# Control of density in NiPdSiGe (Pmn2_1) by biaxial strain in the (001) plane

Problem: determine the biaxial strain in the (001) plane that gives NiPdSiGe (Pmn2_1) a density of 7.88 g/cm³ ± 0.01 g/cm³. Method: PBEsol, as run in VASP 6.6.1. For this question, the available settings are -0.8, 0, +0.8 and +1.6 % only.

A first calculation at 0 % gives 7.94 g/cm³. The value so far is too high. Since stretching a crystal usually lowers its density, the next setting is +0.8 %, which gives 7.88 g/cm³. This agrees with the target of 7.88 g/cm³ to within the tolerance, which ends the search after two runs.